# Pressure needed for a target lattice parameter a of Li2TiGeO5 (P4/nmm)

The question is at which pressure the lattice parameter a of Li2TiGeO5 (P4/nmm) comes to 6.529 Å, within 0.004 Å. The runs use PBEsol in Quantum ESPRESSO 7.5. The available settings are 0, 5, 10 and 15 GPa. No other setting can be run.

Start at 0 GPa. The run gives 6.606 Å. The value is too high. We know that pressure usually shortens the lattice parameters. So we move to 10 GPa. The result is 6.555 Å. A straight line through the last two runs reaches the target at about 15.1 GPa. The nearest available setting is 15 GPa. It gives 6.528 Å. The result is close enough to the target. No further run is needed.